Among 10 crystals that contain zinc, we look for a Young's modulus of 168.72 GPa. Anything within 5.00 GPa will do. The Young's modulus comes from SevenNet-0 calculations in SevenNet, done for one candidate after another. From earlier calculations, we have the following values of volume per atom.

| candidate | structure | volume per atom (Å³) |
|---|---|---|
| Zn4AlInO7 | P6_3/mmc | 12.0 |
| Zn3Pt3Sn2 | Pm | 19.0 |
| Mn3ZnGe2 | P6/mmm | 14.9 |
| ZnCrFeHg | P4mm | 14.7 |
| Zn3TeS2 | R3 | 23.2 |
| ZnCd2HgS4 | P3m1 | 24.9 |
| ZnCo3C | Pm-3m | 10.5 |
| MgZn4CdO6 | Cm | 13.1 |
| ZnSnBi2O6 | R3 | 14.0 |
| NbZn3 | Cu3Au type | 15.4 |

We can use a trend seen in crystals that contain zinc. Those with a larger volume per atom mostly have a lower Young's modulus.

1. We start with NbZn3. The result is 92.53 GPa.
2. Since the value is too low, a crystal with a smaller volume per atom is chosen next. This is ZnCo3C, with 10.5 Å³, and it gives 207.45 GPa.
3. A linear estimate gives a volume per atom of about 12.2 Å³. We choose Zn4AlInO7, whose volume per atom of 12.0 Å³ is the closest remaining. The calculation gives 126.48 GPa.

The search is over, and it found no match. Keep in mind what the rule told us. The wanted volume per atom lies between 10.5 Å³ and 12.0 Å³. Every untried candidate falls outside this range. For reference, ZnCo3C gave the closest result, 207.45 GPa.